The question here is which of 12 crystals of space group R3m has a minimum direct gap of 1.0 eV, within 0.1 eV. The minimum direct gap is calculated one candidate at a time with PBE in ABINIT. Structural relaxation had been done separately, with PBEsol, prior to the calculations reported here. Each candidate's mean atomic mass, which is known beforehand, is given below.

```
candidate  mean atomic mass (u)
ZrSiC2                       36
ScAlB2N4                     19
AlBN2                        16
AlBP2                        25
Al2O3                        20
ZnS                          49
MgGaInO4                     39
ZrSnPb2O6                    72
MgSnSeS                      64
Cd2SeS                       84
AlIn3P4                      62
CdZnS2                       60
```

The choice of candidates is guided by earlier results for crystals of space group R3m, in which a higher mean atomic mass mostly came with a smaller minimum direct gap.

The first candidate is AlBP2, and its minimum direct gap comes out as 1.5 eV.

This is too high, so a crystal with a higher mean atomic mass is next: ZrSiC2, whose mean atomic mass is 36 u. It gives 1.0 eV.

This crystal is the one sought, and the search ends with two runs in total.